## Films with (100) faces: search for a crystal with the required ionisation energy

Calculations with LDA in Quantum ESPRESSO were run one candidate at a time to find which of 8 films with (100) faces gives an ionisation energy of 4.71 eV within 0.06 eV. All calculations used structures previously relaxed at the PBEsol level. The band gap of each candidate was already known from earlier calculations and is listed below.

```
candidate       crystal structure                     film  band gap (eV)
Si5Ge(100)                   Imm2          7.8 Å, H-capped           1.09
AlGa4As4P(100)              I-4m2                    8.0 Å           0.93
Ga2PN(100)                 Pmn2_1                    7.0 Å           1.85
Ba2ZrS4(100)               I4/mmm                   12.3 Å           0.78
GeTe(100)                       –  12 Å, Ge at the surface           0.44
Si4C(100)                   I-4m2                    3.5 Å           0.19
SrTiO3(100)                I4/mcm                   11.0 Å           2.51
Nb2O5(100)                   C2/m                   19.3 Å           1.27
```

The candidates were ordered using a trend found in earlier results for films with (100) faces: those with a larger band gap mostly had a higher ionisation energy.

A first calculation for SrTiO3(100) returned 6.62 eV.

With the result too high, the search moved to a smaller band gap: Ba2ZrS4(100) (0.78 eV), which gave 4.73 eV.

The result met the target of 4.71 eV within the tolerance, so this was the crystal being sought.